Using PET-OMAD-S in UPET, we calculate the volume per atom of 12 crystals that contain tin one at a time until one reaches 16.3 Å³, within 0.5 Å³.

The table below lists the mean atomic mass of each candidate, which is already known.

```
candidate             mean atomic mass (u)
Ge3Sn4C (P-43m)                         88
Mg2Sn (antifluorite)                    56
Si8Ge3Sn (C2)                           47
GeSn2 (P-3m1)                          103
Sn4SeS7 (R3m)                           65
SiGeSn4P8 (Pm)                          59
CdSnAsP (I2_12_12_1)                    84
Mg2Sn (P6_3/mmc)                        56
CdSnAs2 (Aem2)                          95
MgSi2SnN4 (Cm)                          32
Si3Sn (P-3m1)                           51
Cu2PdSn (P2_1/m)                        88
```

For crystals that contain tin, earlier results indicate that the volume per atom is mostly larger where the mean atomic mass is higher. This relation helps in choosing which candidate to try.

1. For Sn4SeS7, the first candidate, the calculated volume per atom is 23.3 Å³.
2. As the value is too high, the next candidate should have a lower mean atomic mass. For MgSi2SnN4, with 32 u, the calculation gives 12.0 Å³.
3. A linear estimate from the last two results suggests a mean atomic mass near 45 u. The closest remaining candidate is Si8Ge3Sn, with 47 u, which yields 21.6 Å³.

After three runs, the search closes without finding the crystal it was looking for. Judging from the results and the guiding rule, that crystal should have a mean atomic mass somewhere between 32 u and 47 u, yet no remaining candidate lies in this interval. The nearest value obtained was 12.0 Å³, for MgSi2SnN4.